The aim is to identify the biaxial strain in the (0001) plane for which TiNbAlC (P-3m1) exhibits a strain normal to the plane of -1.055 % within 0.100 %. The calculations employ PET-MAD-S 1.6 as implemented in UPET. Runs could be performed exclusively at -1.5, -0.75, +0.75 and +1.5 %, and no intermediate settings were considered.

We begin at +0.75 %, which gives -0.621 %. The current value is too high. As a crystal that is stretched in a plane usually gets thinner across it, the appropriate next setting is +1.5 %, for which the calculation returned -1.073 %. With this result inside the tolerance, the search is complete after two runs in total. The interpolated setting for exactly -1.055 % is approximately +1.470 %.